Exercise: which of 8 films with (100) faces that contain tin has a surface energy of 1.314 J/m², within 0.030 J/m²? The surface energy is calculated one candidate at a time with LDA in SIESTA.

From earlier calculations, the candidates have the following mean nearest-neighbour distance:

| candidate | crystal structure | film | mean nearest-neighbour distance (Å) |
|---|---|---|---|
| Sc2Ni2Sn(100) | P4/mbm | 10.5 Å | 2.5266 |
| GeSnO4(100) | Cmmm | 9.8 Å | 1.9137 |
| SnO2(100) | rutile | 11.9 Å | 2.0473 |
| SnPbTeSe(100) | P4/nmm | 8.8 Å | 2.9074 |
| Cu2AuSn3(100) | C2/m | 10.9 Å | 2.6071 |
| Ca2SnO4(100) | Pbam | 8.6 Å | 2.1225 |
| CuAuSn(100) | I4/mmm | 6.1 Å | 2.6275 |
| Ag3Sn(100) | Pmmn | 7.2 Å | 2.8863 |

Earlier results for films with (100) faces that contain tin show that those with a larger mean nearest-neighbour distance mostly have a lower surface energy. This guides the choice of the next candidate. We begin with Sc2Ni2Sn(100) and obtain 1.911 J/m². The value exceeds the target, so the choice moves to a larger mean nearest-neighbour distance. SnPbTeSe(100) (2.9074 Å) gives 0.439 J/m². The line through the two most recent results reaches the target near a mean nearest-neighbour distance of 2.6810 Å. We take CuAuSn(100) (2.6275 Å) and obtain 1.322 J/m². This is the required crystal. The search took three runs.